At which pressure does the band gap of Al2SeS (P-6m2) come to 1.26 eV? The tolerance is 0.02 eV. To answer this, I ran PBE+D3(BJ) calculations in GPAW. Runs are possible only at the following settings: 0, 1, 2 and 4 GPa.

I started at 2 GPa. This gives 1.04 eV. The result is below the target. With only one run, the direction is not yet known. A second run at 1 GPa gives 1.13 eV. I drew a straight line through the last two results. It meets the target at about -0.4 GPa. The nearest setting is 0 GPa, which gives 1.25 eV. The target of 1.26 eV is met within the tolerance. The search took three runs.

All runs are collected in the following table. They appear in the order in which they were done.

\begin{tabular}{lr}
\hline
pressure (GPa) & band gap (eV) \\
\hline
2 & 1.04 \\
1 & 1.13 \\
0 & 1.25 \\
\hline
\end{tabular}